Searching crystals that contain platinum for a target longitudinal speed of sound

The aim is a longitudinal speed of sound of 5.5 km/s (within 0.1 km/s) among 11 crystals that contain platinum. MACE-MPA-0 calculations in MACE 0.3.16 treat one candidate at a time.

For every candidate, mean atomic mass is known in advance:

| candidate | mean atomic mass (u) |
|---|---|
| MnFe7Ni5Pt (P4mm) | 67 |
| CoNi2Pt (Pmmm) | 93 |
| Ni3PtRu3Ge4 (P3m1) | 88 |
| Fe3NiCuPt (Pm) | 81 |
| Y4Pt4GeSn3 (P-43m) | 130 |
| Al3Pd3PtGe (R3) | 83 |
| Ni2PtIrSi4 (Pm) | 77 |
| CoPtSi2 (Pmn2_1) | 78 |
| Al3NiPtRu (P4mm) | 73 |
| Al5Ni2CuPtIr (Cm) | 70 |
| PdPtTe2 (P-3m1) | 139 |

Within crystals that contain platinum, previous results link a higher mean atomic mass mostly to a lower longitudinal speed of sound. The next candidate is chosen with this in mind. First in line is CoNi2Pt, with a longitudinal speed of sound of 5.1 km/s. Since the value is too low, Fe3NiCuPt is tried next, having a lower mean atomic mass of 81 u. It yields 4.9 km/s. The result for Fe3NiCuPt moved away from the target, against the rule of thumb, so mean atomic mass is not the only factor. The search continues. A lower mean atomic mass is needed, and MnFe7Ni5Pt (67 u) is calculated next, returning 5.6 km/s. The result matches the target of 5.5 km/s, so this crystal is the one sought.